### Finding the share of In replaced by Ga that gives AlIn3P4 (Amm2) a chosen lattice parameter b

Using PBEsol in Quantum ESPRESSO, we look for the share of In replaced by Ga that brings the lattice parameter b of AlIn3P4 (Amm2) to 7.8422 Å, within 0.0200 Å. Calculations are available at 0, 33.3, 66.7 and 100 % and at no other settings.

At 33.3 %, the first run gives a value of 8.0185 Å.

This is too high, and a single run does not show which way to go. So a second run is made at 66.7 %. It gives 7.8450 Å.

This is within the tolerance, so the search ends after two runs.